Worked exercise: searching films that contain nickel for a given maximum atomic spin moment

Problem: which of 11 films that contain nickel has a maximum atomic spin moment of 2.68 μB, within 0.10 μB? We calculate the maximum atomic spin moment one candidate at a time, with PBEsol in SIESTA. Earlier calculations give the mean nearest-neighbour distance of each candidate. The table below lists these values.

```
candidate       crystal structure                     film  mean nearest-neighbour distance (Å)
Fe2Ni2Ru(110)                   –   8 Å, Ru at the surface                                2.365
Ni2Pt(010)                 P2_1/m                    4.0 Å                                2.411
FeNiCuO3(001)                   –  13 Å, Cu at the surface                                2.024
NiPt(110)                       –   8 Å, Pt at the surface                                2.548
NiCu2(100)                   Immm                    3.7 Å                                2.400
NiCu(11-20)                  R-3m                    7.4 Å                                2.398
FeNi2(110)                      –   7 Å, Fe at the surface                                2.390
Fe3Ni2(110)                     –   8 Å, Fe at the surface                                2.326
MnFe2Ni2(110)                   –   8 Å, Mn at the surface                                2.353
MnNiAs2(11-20)                  –   7 Å, Mn at the surface                                2.398
FeCoNi(11-20)                P3m1                    6.1 Å                                2.363
```

We can use a trend found in earlier results for films that contain nickel. In these crystals, the maximum atomic spin moment is mostly smaller where the mean nearest-neighbour distance is larger. That guides our choice.

The search begins with NiPt(110), which gives 0.77 μB.

This is too low. So we choose a crystal with a smaller mean nearest-neighbour distance: Fe2Ni2Ru(110), with 2.365 Å. It gives 2.75 μB.

The value matches the target within the tolerance. This crystal is the one sought, found after two runs.